At what shear strain between [0001] and [1-100] does AlN (wurtzite) reach an isotopically pure lattice thermal conductivity at 300 K of 305.53 W/(m K), within 0.30 W/(m K)? I worked it out with PBEsol calculations in VASP 6.6.1. Keep in mind that I can only compute at 0, +0.75, +1.5 and +2.25 %.

I started at 0 % and got 311.78 W/(m K). With the first run placed at one end of the range of settings and its result too high, all remaining candidates lie on a single side. Among them, +0.75 % comes next, and it gives 308.60 W/(m K). A straight line through the last two runs reaches the target at about +1.47 %. The nearest setting I can use is +1.5 %, which gives 307.42 W/(m K). Fitting a straight line to the last two points puts the target near +2.70 %, so I ran the closest available setting, +2.25 %, and got 305.54 W/(m K). That is within the tolerance, so I stopped there.